We want to find the biaxial strain in the plane normal to [001] at which the minimum direct gap of MoS2 (2H-MoS2 type) comes to 2.15 eV, to within 0.03 eV, using r2SCAN+rVV10 calculations in the unnamed code. Only the settings -4.47, -3.15, -0.24, 0 and +2 % are available for runs.

A first run at 0 % yields 1.74 eV.
The result falls short of the target, but one run alone cannot show which way to move. We therefore ran −3.15 %, which gives 2.15 eV.
The value is within the tolerance, and we stopped the search at this point, after two runs in total.